## A prescribed volume per atom for PtO2 (Pnnm) and the biaxial strain in the (001) plane required to reach it

It is asked at which biaxial strain in the (001) plane the volume per atom of PtO2 (Pnnm) reaches 10.949 Å³, within 0.030 Å³. The question is answered by calculations with r2SCAN in VASP. The settings open to calculation are restricted to -2.4, -1.2, 0, +1.2 and +2.4 %.

The starting point is 0 %, for which 10.795 Å³ is found.

The value obtained so far is too low. Since stretching a crystal usually gives it more volume, the next run is made at +1.2 %, which gives 10.967 Å³. Since this falls within the tolerance, the search is complete, two runs having been made.